The task is to find, among 12 crystals of space group P-42m, a crystal whose transverse speed of sound is 3.13 km/s within 0.09 km/s. I run PET-OMAD-S in UPET for one candidate after another.

Here is the volume per atom of each candidate, as known from previous calculations.

| candidate | volume per atom (Å³) |
|---|---|
| Al6GaBSb8 | 27.45 |
| Al4SbAs2P | 23.68 |
| Na2CaYCuS4 | 24.60 |
| Mg3Sb2As2P2 | 26.30 |
| In4SbAs2P | 29.01 |
| Al2GaInSb4 | 30.23 |
| In4SbAsP2 | 28.24 |
| Al4SbAsN2 | 16.53 |
| Al6GaBAs8 | 21.58 |
| Al6GaBN8 | 9.95 |
| AlGa2InSb4 | 30.12 |
| Al6GaBP8 | 19.14 |

Earlier results for crystals of space group P-42m show that those with a larger volume per atom mostly have a lower transverse speed of sound. I use this to choose the next candidate. For Al6GaBP8, the first candidate, I get a transverse speed of sound of 4.31 km/s. The result is above the target. I therefore choose Na2CaYCuS4, with a larger volume per atom of 24.60 Å³, and get 2.34 km/s. I draw a straight line through the last two points and read off a volume per atom of about 22.41 Å³. Among those left, Al6GaBAs8 (21.58 Å³) is nearest, and I get 3.24 km/s. By a straight line through the two latest results, the target should lie at a volume per atom near 21.95 Å³. The remaining crystal closest to this is Al4SbAs2P (23.68 Å³). Its result is 3.12 km/s. So this crystal is the one I wanted, and I stop here.